A crystal with the wanted formation energy among crystals of three elements

We look for a crystal among 12 crystals of three elements with a formation energy of -2.9210 eV/atom, to within 0.1000 eV/atom. Each run covers one candidate, with PBEsol in VASP.

Earlier calculations give the following mean nearest-neighbour distance for the candidates:

```
candidate  structure  mean nearest-neighbour distance (Å)
ZnCu2O3        P-3m1                                 2.10
Ta2W3Mo         Cmm2                                 2.72
HfNb2O6     P4_2/mnm                                 2.01
KLaF4          P-6m2                                 2.39
KYAg10        P6/mmm                                 2.84
ZrTiGe2         Pmma                                 2.69
CsNa2Bi      Heusler                                 3.52
MgHfO3          P4mm                                 2.01
SrHfCl2        P-3m1                                 2.79
CoIrSi      P6_3/mmc                                 2.39
MnZnTe2        P-4m2                                 2.64
La2PN         P4/nmm                                 2.51
```

Earlier results for crystals of three elements show that those with a larger mean nearest-neighbour distance mostly have a higher formation energy. This guides the choice.

KYAg10 comes first and gives -0.0218 eV/atom. Too high. We move to a smaller mean nearest-neighbour distance and take HfNb2O6 (2.01 Å), which gives -2.9333 eV/atom. This is the crystal that was looked for, and the search ends.